We screened 11 crystals that contain selenium for a maximum zone-centre phonon frequency without LO shift of 578.6 cm⁻¹, within 10.0 cm⁻¹, by calculating one candidate at a time with PBE+D3(BJ) in VASP 6.6.1. Earlier calculations had provided the mean nearest-neighbour distance for every candidate, as summarised in the following table.

```
candidate   structure  mean nearest-neighbour distance (Å)
InSbSe3           R3m                               2.7688
Hf3Se5S          P3m1                               2.6372
HfSe2       CdI2 type                               2.6662
ZrPtSe4          P2/m                               2.5828
Sn3SeS5          P3m1                               2.6019
Ga2In2SeS3       P3m1                               2.4756
Al2SeS         P2_1/m                               2.3936
GaInTeSe        P-3m1                               2.6380
HfSnSe2S2        P2/m                               2.6103
MgAl2Se2S2       R-3m                               2.3020
TaSe2            R-3m                               2.5956
```

The selection relied on a trend observed earlier for crystals that contain selenium: where the mean nearest-neighbour distance was larger, the maximum zone-centre phonon frequency without LO shift was mostly lower.

For Al2SeS, calculated first, the maximum zone-centre phonon frequency without LO shift came out as 473.8 cm⁻¹.

To raise the result, we selected MgAl2Se2S2, whose mean nearest-neighbour distance of 2.3020 Å was smaller, and obtained 575.8 cm⁻¹.

The search among crystals ended here, as this candidate matched the target within the tolerance.